For Te2C (Pa-3), the pressure is varied until the minimum direct gap is within 0.040 eV of 1.136 eV. The runs use rVV10 in VASP 6.6.1. The available settings are limited to 0, 1.5, 3 and 6 GPa.

Starting at 3 GPa, the result is 0.726 eV. A second run at 0 GPa is needed to establish the direction, since the first value is too low. It gives 1.153 eV. The value falls inside the tolerance, which ends the search.